**Looking through crystals that contain boron for a set value of density**

The question is which of 10 crystals that contain boron has a density of 5.78 g/cm³, to within 0.20 g/cm³. The density is calculated for one candidate at a time with r2SCAN in VASP. The mean atomic mass is available for all the candidates, as follows.

| candidate | structure | mean atomic mass (u) |
|---|---|---|
| B2BiAs | R3m | 76.38 |
| WB3 | Fm-3m | 54.07 |
| InBBi2 | P-4m2 | 135.90 |
| YB6 | Pm-3m | 21.97 |
| BBi | wurtzite | 109.89 |
| FeB4 | Pnnm | 19.82 |
| InBAs2 | I-42d | 68.87 |
| Ga3BAs4 | Pmm2 | 64.96 |
| In2BAs3 | P3m1 | 77.54 |
| B2As3 | P-3m1 | 49.28 |

For crystals that contain boron, earlier data show a higher density mostly accompanying a higher mean atomic mass. That trend informs which candidate comes next.

Starting with FeB4: 4.62 g/cm³.

The value falls short, so we pick B2As3, with a higher mean atomic mass of 49.28 u. Result: 5.41 g/cm³.

A straight line through the last two results puts the target at a mean atomic mass of about 63.08 u. Of those left, Ga3BAs4 (64.96 u) is nearest, and it gives 5.33 g/cm³.

Against expectation, Ga3BAs4 lands further from the target. Mean atomic mass is evidently not the only factor, and the search continues. Since that is too low, InBAs2 is run next for its higher mean atomic mass (68.87 u). It gives 5.76 g/cm³.

This crystal meets the target of 5.78 g/cm³, so no further candidates need checking.